# Dependence of the volume per atom of SiGe2Pb (Pmm2) on the strain along [100] under uniaxial stress

For SiGe2Pb (Pmm2), the strain along [100] under uniaxial stress is varied until the calculated volume per atom equals 27.380 Å³ within 0.030 Å³. All runs use PBE in VASP. Calculations are available only at the settings 0, +1.5, +3 and +4.5 %.

Starting at 0 %, the calculation produces 27.209 Å³. It is established that stretching a crystal usually gives it more volume. Since the value so far is too low, the search moved to +1.5 %, where the calculation gave 27.401 Å³. The result falls within the tolerance, which ends the search after two runs.